Here I try to find, out of 11 crystals of space group I4/mmm, one whose volume per atom is 8.05 Å³ within 0.70 Å³. Each candidate is calculated separately with PBE in VASP.

I already have the mean atomic mass for every candidate, as listed here.

```
candidate,mean atomic mass (u)
Bi,208.98
SiO3,19.02
SrAlO4,29.77
Ta2Ga,143.87
Au2TeS3,102.95
YSe3,81.45
Zn2Ga,66.83
Yb2Ti,131.32
Al3SiSe4,53.11
Al2SiCl2,30.59
Sc2SiF2,31.20
```

I chose candidates with this in mind: among crystals of space group I4/mmm, earlier results show that the volume per atom is mostly larger where the mean atomic mass is higher.

The first candidate is Ta2Ga, with a volume per atom of 17.31 Å³. That is too high, so I take a crystal with a lower mean atomic mass next: Zn2Ga, with 66.83 u. It gives 16.81 Å³. To bring the value down, I pick SiO3, with a lower mean atomic mass (19.02 u), and get 8.49 Å³. This is the crystal I was looking for.